# Tuning the lattice parameter a of NiSi2 (fluorite) by pressure

We want to find the pressure at which the lattice parameter a of NiSi2 (fluorite) reaches 5.3584 Å, within 0.0050 Å. To answer this, we run calculations with PW91 in GPAW 26.7.0. The calculations are possible at 0, 3, 6 and 9 GPa and at no other setting.

The first run, at 0 GPa, gives 5.4545 Å.
So far the result is too high. We know that pressure usually shortens the lattice parameters. This points to 6 GPa, which yields 5.3863 Å.
From a linear estimate based on the last two runs, we expect the target near 8.5 GPa. We run at 9 GPa, the closest available setting, and obtain 5.3562 Å.
This lies within the tolerance of the target, so the search ends after three runs.